Among 11 films with (100) faces that contain oxygen, a crystal with an ionisation energy of 7.360 eV ± 0.100 eV is sought. Candidates are calculated one after another using VASP 6.6.1 at the PBEsol level. Earlier calculations provide the mean nearest-neighbour distance for every candidate, as shown below.

| candidate | crystal structure | film | mean nearest-neighbour distance (Å) |
|---|---|---|---|
| Hf2N2O(100) | C2/m | 4.4 Å | 2.03 |
| LaCuSeO(100) | P4/nmm | 8.0 Å | 2.32 |
| AgBiTeO(100) | P4/nmm | 4.1 Å | 2.41 |
| SrHfO3(100) | Pnma | 5.8 Å | 2.07 |
| HfTiO4(100) | P-42_1m | 9.4 Å | 1.89 |
| ZrTiO4(100) | Pmn2_1 | 5.8 Å | 1.84 |
| SnPbOF2(100) | Pmmn | 11.9 Å | 2.24 |
| Sr2ZrHfO6(100) | I4/m | 5.7 Å | 2.08 |
| SiGeSn2O8(100) | Cmm2 | 9.6 Å | 1.85 |
| SiGeO4(100) | Pmn2_1 | 8.4 Å | 1.75 |
| HfCdAs2O8(100) | I-4m2 | 10.3 Å | 1.79 |

For films with (100) faces that contain oxygen, earlier results indicate that the ionisation energy is mostly lower where the mean nearest-neighbour distance is larger. The candidates are chosen on this basis.

The search begins with AgBiTeO(100), giving 4.230 eV. Being below the target, the result points to a smaller mean nearest-neighbour distance. For HfTiO4(100) (mean nearest-neighbour distance 1.89 Å), the calculation gave 7.566 eV. As the last result is too high, Hf2N2O(100), with a larger mean nearest-neighbour distance (2.03 Å), was calculated next and gave 4.844 eV. The search was ended without a match. On the basis of the results so far and the rule that guided the search, the wanted crystal is expected to have a mean nearest-neighbour distance between 1.89 Å and 2.03 Å, but none of the untried candidates falls in that range. The closest result was obtained for HfTiO4(100), at 7.566 eV.